We want to find the biaxial strain in the (001) plane at which TaCoW2 (F-43m) has a volume per atom of 15.225 Å³, give or take 0.020 Å³. To get there we run PBEsol calculations in VASP. The settings we can run are 0, +1, +2 and +3 %, and those are the only ones available to us.

A first run at 0 % gives 14.950 Å³. The result is too low. It helps to recall that stretching a crystal usually gives it more volume. Following that, we try +2 %, which gives 15.221 Å³. This result is close enough to the target of 15.225 Å³, which ends the search.